At what strain along [001] under uniaxial stress does the uniaxial stress of Ga3Ni5 (Cmmm) reach -3.02 GPa, within 0.30 GPa? Calculations with PBEsol in VASP answer this question. Only the settings -2, -1, +1 and +2 % can be computed.

We begin at +1 %. The result is 1.56 GPa. The current value is too high. Since more stretching needs more tensile stress, the setting should move accordingly. The next run uses -2 %. Its value is -2.94 GPa. This lies within the tolerance. The search ends here.